One by one, 11 crystals of three elements can be calculated with LDA in CP2K. The question is which of them has a volume per atom of 21.17 Å³, within 0.70 Å³.

We already have the mean atomic mass of each crystal, as listed here.

```
candidate	mean atomic mass (u)
Mo2AsP (Pmc2_1)	74.4
In2Ge2Te5 (P-3m1)	112.5
Na4I3F (Pm-3m)	61.5
Zr2CO (P4/mmm)	52.6
AlB5As6 (Amm2)	44.2
MnSbTe3 (C2/m)	111.9
Zn2HgSe3 (I2_12_12_1)	94.7
Si3P2N2 (P2_1/m)	24.9
Cd2TeSe (P-4m2)	107.8
MgCdTe2 (R-3m)	98.0
TiSnO4 (Cmmm)	38.4
```

The search is guided by earlier results for crystals of three elements, in which a higher mean atomic mass usually came with a larger volume per atom.

We begin with MnSbTe3. Its volume per atom comes out as 28.15 Å³. The value is above the target, so the next choice is Mo2AsP, with a lower mean atomic mass of 74.4 u, and it gives 14.82 Å³. The last two results, taken along a straight line, suggest a mean atomic mass of about 92.3 u. Among the remaining candidates, Zn2HgSe3 with 94.7 u lies closest. Its result is 21.32 Å³. This crystal meets the target, and the search stops here.